The task is to find, among 8 crystals that contain mercury, one with a minimum direct gap of 1.483 eV within 0.050 eV. Each candidate is calculated in turn with LDA (VWN) in FLEUR. The crystal structures were relaxed beforehand with another method, PBE.

Known in advance is the mean atomic mass of every candidate:

```
candidate     structure  mean atomic mass (u)
KHgBr3              R3c                  95.9
Cu6Hg3As4S12         R3                  66.7
Li6HgO4        P4_2/nmc                  27.8
Zn5HgS6            P3m1                  60.0
Cs2CdHgCl6        Fm-3m                  79.2
Mg5HgO6            P2/m                  34.8
Hg2Pb2Se3S           Pm                 135.6
Cs2CdHgF6         Fm-3m                  69.3
```

Guide for the choice: in earlier results for crystals that contain mercury, the minimum direct gap is mostly smaller where the mean atomic mass is higher.

The first candidate is Cs2CdHgCl6, with a minimum direct gap of 0.211 eV. To bring the value up, Li6HgO4 is taken next, since its mean atomic mass is lower (27.8 u). The result is 1.799 eV. Next comes Mg5HgO6, whose mean atomic mass of 34.8 u is nearest to 38.0 u, where a straight line through the last two results reaches the target. It gives 1.487 eV. That matches the target of 1.483 eV, and the search stops after three runs.